Which biaxial strain in the (001) plane brings the mean nearest-neighbour distance of NbAlCuRu (Pmmm) to 2.6138 Å, within 0.0030 Å, can be answered with PBEsol calculations in Quantum ESPRESSO, and that is what was done here. We can run the calculation at 0, +0.8, +1.6 and +2.4 % and at no other setting.

Starting at +1.6 %, the calculation yields 2.6544 Å.
At this point the result is too high. We know that stretching a crystal usually moves its atoms apart, so the search moves to 0 %, and that run gives 2.6128 Å.
This is close enough to the target of 2.6138 Å, and the search ends after two runs.